Among 13 films that contain selenium, one with an ionisation energy of 5.53 eV is wanted. Results within 0.06 eV count as a match. The ionisation energy comes from revPBE calculations in GPAW, done for one candidate after another. The structures used here come from an earlier relaxation with PBE.

Earlier calculations give the band gap for every candidate. We collect them in the following table.

```
candidate,crystal structure,film,band gap (eV)
NaBiSeS(11-20),R3m,6.2 Å,0.78
GaPSe4(100),I-4,12.0 Å,1.32
Zn3CdSe2S2(11-20),P3m1,6.0 Å,2.18
CdSe(110),zinc blende,6.6 Å,1.53
Hg2TeSe(11-20),P3m1,9.1 Å,0.82
Bi2SeO2(101),I4/mmm,11.2 Å,1.36
Pb5Te2Se3(100),C2/m,12.9 Å,0.69
Hg5Te3Se2(100),C2,15.4 Å,0.50
Y2Al2SeO5(11-20),–,"11 Å, Se at the surface",2.84
SnPb4Te4Se(100),Imm2,4.6 Å,1.05
MgPbSeS(11-20),R3m,8.1 Å,2.00
MgCd2Se3(10-10),P6_3mc,11.3 Å,1.54
Sb4Te5Se(010),C2/m,8.5 Å,0.87
```

We use a trend to guide the search. For films that contain selenium, earlier results link a larger band gap to a higher ionisation energy in most cases.

The first candidate is MgCd2Se3(10-10). Its ionisation energy comes out as 5.78 eV. The last result is above the target. So I looked for a smaller band gap. GaPSe4(100) has a band gap of 1.32 eV and gives 5.41 eV. I drew a straight line through the last two results. It meets the target at a band gap of roughly 1.39 eV. Bi2SeO2(101) is nearest to this, with 1.36 eV, and gives 4.47 eV. Against the rule of thumb, Bi2SeO2(101) moved the result away from the target. This shows that the band gap is not all that counts. The search is not finished yet. Since the value is too low, the search moves to a larger band gap. The next candidate is CdSe(110), with 1.53 eV. It gives 5.57 eV. The result lies within the tolerance. This crystal is the answer, found after four runs.